## Matching a target bulk modulus across crystals of four elements

Among 9 crystals of four elements, we look for a bulk modulus of 261 GPa, within 8 GPa. One candidate at a time, PET-OMat-S calculations in UPET 0.3.1 give the bulk modulus. The following table gives the volume per atom of the candidates, taken from earlier calculations.

\begin{tabular}{lr}
\hline
candidate & volume per atom (Å³) \\
\hline
Al4NiCu2Pt (Pmm2) & 13.37 \\
WMoSiC (P3m1) & 12.62 \\
MgCdSnS3 (P3m1) & 21.30 \\
GaInSbN (R3m) & 22.41 \\
Y2ScInN4 (P2/m) & 13.51 \\
Zn6WTeN8 (Pm) & 12.80 \\
Mn4Fe7RhSi4 (P-43m) & 11.15 \\
Cs2NaBiF6 (Fm-3m) & 20.34 \\
Mg3Zn2CdSe6 (P3m1) & 26.32 \\
\hline
\end{tabular}

Earlier results for crystals of four elements suggest a rule of thumb. If the volume per atom is larger, the bulk modulus is mostly lower, and this steers the search.

1. We start with MgCdSnS3, which gives 64 GPa.
2. This is too low, so we move to a crystal with a smaller volume per atom: Mn4Fe7RhSi4, with 11.15 Å³. It gives 259 GPa.

This crystal meets the target of 261 GPa, so the search ends after two runs.